Target: an electron affinity of 3.592 eV ± 0.010 eV for GaTe (single layer), by adjusting the share of Ga replaced by In. Calculations: HSE03, VASP. All calculations start from structures relaxed with r2SCAN. The calculations can be run at 0, 33.3, 50, 83.3 and 100 % and at no other settings.

We start at 33.3 % and obtain 3.622 eV. That is too high, and one run does not show which way to go, so a second run is made at 0 %. It gives 3.586 eV. This meets the target of 3.592 eV within tolerance, and the search ends after two runs in total.